# Tuning the band gap of AlIn2Se3 (P1) by varying the strain along [010] under uniaxial stress

The question was at which strain along [010] under uniaxial stress AlIn2Se3 (P1) would have a band gap of 1.351 eV, to within 0.020 eV. Calculations with sX-LDA in VASP were used to answer it. All crystals had first been relaxed with HSE06+D3, and these structures were then used for the calculations. Runs were possible only at the settings 0, +1.2, +2.4 and +3.6 %, so the calculations were limited to these values.

The first setting tried was +2.4 %, and the result was 1.251 eV.

The value was below the target. Since one run could not show the direction, a second run was made at 0 %, which gave 1.451 eV.

A linear estimate from the last two runs put the target at about +1.2 %. The closest setting available was +1.2 %, and the run there gave 1.352 eV.

This result was close enough to the target of 1.351 eV, and the search was stopped after three runs.